## Search of crystals of space group R3m by maximum atomic spin moment

We look for a crystal with a maximum atomic spin moment of 1.835 μB, allowing 0.070 μB. There are 9 candidates, all crystals of space group R3m. The calculations use revTPSS in VASP, one candidate at a time. The structures come from an earlier relaxation with PBEsol. Earlier calculations provide the density of states near the Fermi level. The table shows it for each candidate.

```
candidate   DOS within 0.2 eV of the Fermi level (states/eV per atom)
MnSbO3                                                           0.14
MnCo2Pd2                                                         0.85
ScFeO3                                                           0.53
FeCo2Pd2                                                         0.93
BiFeO3                                                           0.51
Fe3CoNi                                                          1.08
Co2NiPd2                                                         1.11
NbCrCN                                                           0.26
Hf2CoNiSi2                                                       1.05
```

Earlier results for crystals of space group R3m show that a higher density of states near the Fermi level mostly goes with a smaller maximum atomic spin moment. We use this to choose.

The calculation for Fe3CoNi comes first. It gives a maximum atomic spin moment of 2.474 μB.

This is too high, so we need a higher density of states near the Fermi level. Co2NiPd2 has 1.11 states/eV per atom. Its result is 1.814 μB.

So this is the crystal we wanted. It meets 1.835 μB.